## Looking for a crystal with a chosen density among crystals that contain oxygen

Among 10 crystals that contain oxygen, I searched for the one whose density is 4.6 g/cm³, with a tolerance of 0.1 g/cm³. I calculated the density for each candidate in turn using SevenNet-0 in SevenNet. Before calculating anything, I listed the known mean atomic mass of every candidate.

| candidate | mean atomic mass (u) |
|---|---|
| SrZr2PbO6 (Pmm2) | 57 |
| BeAl2O4 (Pnma) | 18 |
| LaYAl2O6 (R32) | 38 |
| Mg3ScAl3In2O12 (Cm) | 30 |
| MgHgO2 (Pmn2_1) | 64 |
| Ba3BPO7 (P6_3mc) | 47 |
| BaSrZrNbO6 (Pmmm) | 51 |
| KCNO (R3m) | 20 |
| BaAlGaH2O3 (P-62c) | 36 |
| SrCaV2O6 (P4/mmm) | 33 |

I chose the next candidate based on earlier results for crystals that contain oxygen, where a higher mean atomic mass usually comes with a higher density. My first calculation was for BeAl2O4, with a result of 3.6 g/cm³. Since the result was below the target, I moved to a higher mean atomic mass and tried SrCaV2O6 (33 u), which gave 4.6 g/cm³. So this is the crystal I was searching for, and I stopped at this point.